Which of 14 crystals of two elements has a volume per atom of 24.364 Å³, within 1.000 Å³? The volume per atom is calculated with PBE+D4 in VASP 6.6.1, one candidate at a time.

Candidates listed with their known mean atomic mass:

```
candidate    structure  mean atomic mass (u)
HgTe            P3_221                   164
AgI             P4/nmm                   117
BaTe         rock salt                   132
CdO          rock salt                    64
SiO2            rutile                    20
LiMg7            P-6m2                    22
CuCl2           P4/mmm                    45
BiSb          wurtzite                   165
GaSe          P6_3/mmc                    74
MgAg         CsCl type                    66
LiAl             Fd-3m                    17
ZnTe       zinc blende                    96
CuCl2             C2/m                    45
LiZn             Fd-3m                    36
```

In earlier results for crystals of two elements, those whose mean atomic mass is higher mostly have a larger volume per atom. The selection follows this rule, restricted to crystals of two elements.

Starting with LiZn, the calculated volume per atom is 14.145 Å³.

The result falls short of the target. Next is ZnTe, whose mean atomic mass is higher at 96 u, and it gives 28.224 Å³.

Linear estimate: a mean atomic mass of about 80 u. The nearest remaining candidate, GaSe (74 u), gives 24.176 Å³.

This crystal is the one sought, and the search ends after three runs.